## Adjustment of biaxial strain in the (001) plane to meet a density specification for Ti4Cu3Ag (Amm2)

Question: at which biaxial strain in the (001) plane does the density of Ti4Cu3Ag (Amm2) reach 6.725 g/cm³, within 0.009 g/cm³? Calculations with PET-MAD-S 1.6 in UPET are used to answer it. Runs are available only at -1, 0, +1 and +2 %.

First, at 0 %: 6.853 g/cm³.

Current result: too high. It is known that stretching a crystal usually lowers its density. That points to +1 %, which gives 6.793 g/cm³.

Drawing a straight line through the last two results puts the target near +2.1 %. At +2 %, the nearest setting available, the result is 6.729 g/cm³.

This lies within tolerance of the target of 6.725 g/cm³, and the search ends after three runs.